To find the thickness of a film with (001) faces at which the mean nearest-neighbour distance of CoPd (C2/m) comes to 2.5679 Å (within 0.0020 Å), I did a series of MEAM calculations with LAMMPS 22 Jul 2025. For the setting itself, the options are limited to 4.4, 8.7, 13.1 and 17.5 Å.

The run at 4.4 Å came first, with 2.5158 Å. Because the starting run was at the edge of the settings and fell short, the candidates narrowed to one side. Running 8.7 Å gave 2.5580 Å.

The step was in the right direction but too short, so the next run was at 13.1 Å, giving 2.5670 Å. Since that falls inside the tolerance, no further runs were needed. In total it took three runs.